The band gap of SiS2 (P3_221) is to reach 2.631 eV, within 0.020 eV, by a suitable choice of pressure. Calculations with r2SCAN in the unnamed code find it. Only the settings 0, 1.5, 3 and 4.5 GPa can be used for runs.

At 0 GPa, the first run gives 2.853 eV. Result of the first run: too high, at the end of the range. Hence the search continues on the one remaining side, with 1.5 GPa, which gives 2.741 eV. A straight line through the last two runs reaches the target at about 3.0 GPa. The nearest available setting is 3 GPa, which gives 2.630 eV. This is within the tolerance, and the search stops here, after three runs.